Goal: find the biaxial strain in the (0001) plane that brings the birefringence of Y2O3 (P-3m1) to -0.035, give or take 0.001. Method: PBEsol, code: the unnamed code. Only 0, +0.8, +1.6 and +2.4 % are available as settings for a run.

Our first setting is 0 %. It gives -0.043.

Because the first run already used an extreme setting and its value was too low, the search can only move in one direction. We tried +0.8 % next, which gives -0.035. That meets the target of -0.035 within the tolerance, so no further runs are needed.